### Looking among crystals of two elements for a set minimum optical phonon frequency

Aim: among 10 crystals of two elements, find one with a minimum optical phonon frequency of 163.3 cm⁻¹, within 5.0 cm⁻¹. Candidates are calculated one by one with PET-MAD-S 1.6 in UPET 0.3.1. Earlier calculations give the volume per atom of each candidate, as listed below.

```
candidate           volume per atom (Å³)
LiAg3 (Cu3Au type)                  16.6
NiB (Cmcm)                           7.9
NbTe (NiAs type)                    21.6
Hf2Cu (I4/mmm)                      18.4
MoSn2 (P6_222)                      19.4
IrO2 (rutile)                       10.6
Sc3Ru2 (P6_3/m)                     19.8
WSi2 (P6_222)                       13.3
SrLa (WC type)                      42.6
Si5C (I-4m2)                        16.4
```

Earlier results suggest a rule for crystals of two elements. Those with a larger volume per atom mostly show a lower minimum optical phonon frequency, and the next candidate is picked accordingly. First candidate: Hf2Cu. It gives 125.1 cm⁻¹. Since the value is too low, IrO2 is chosen for its smaller volume per atom of 10.6 Å³. Its result is 164.0 cm⁻¹. That result meets the target of 163.3 cm⁻¹, and the search stops after two runs.